## Finding the biaxial strain in the (0001) plane that gives Ag (hcp) a target Fermi velocity

The target here is a Fermi velocity of 13.225 ×10⁵ m/s for Ag (hcp), accepted within 0.030 ×10⁵ m/s. Runs at different values of the biaxial strain in the (0001) plane are calculated with PBE in GPAW until one meets it. Only the settings -3.6, -2.4, -1.2 and 0 % can be computed.

A first run is made at −2.4 %. It gives 13.525 ×10⁵ m/s. The value is too high. Since one run alone does not tell which direction lowers it, a second run follows at 0 %, giving 13.157 ×10⁵ m/s. With the target between the values found at −2.4 % and 0 %, the search continues at −1.2 %, in between. The result is 13.327 ×10⁵ m/s. No available setting meets the tolerance. The neighbouring settings −1.2 % and 0 % give results on either side of 13.225 ×10⁵ m/s, and of the two, 0 % comes closest with 13.157 ×10⁵ m/s. Interpolating linearly between them places the target near −0.5 %.